Candidate by candidate, PBEsol calculations in VASP 6.6.1 test 10 crystals of space group F-43m that contain molybdenum for a bulk modulus within 9 GPa of 162 GPa.

Earlier calculations already give the mean nearest-neighbour distance of each candidate, listed below.

| candidate | mean nearest-neighbour distance (Å) |
|---|---|
| MoTeS | 2.505 |
| TaRhWMo | 2.723 |
| TaIrWMo | 2.729 |
| BeMoO4 | 1.640 |
| TaW2Mo | 2.750 |
| BaSrNiMoO6 | 2.105 |
| AlCu2Mo | 2.584 |
| TiAlWMo | 2.708 |
| Na4WMoO8 | 1.956 |
| TaRuWMo | 2.717 |

The search draws on a trend in earlier results for crystals of space group F-43m that contain molybdenum. Those with a larger mean nearest-neighbour distance mostly show a higher bulk modulus.

MoTeS goes first, with a bulk modulus of 62 GPa.

That is too low, so we pick a crystal with a larger mean nearest-neighbour distance: TaW2Mo, with 2.750 Å. It gives 287 GPa.

A straight line through the last two results puts the target at a mean nearest-neighbour distance of about 2.614 Å. Of the remaining candidates, AlCu2Mo comes nearest with 2.584 Å, and it gives 161 GPa.

This is the crystal the search is after, found after three runs.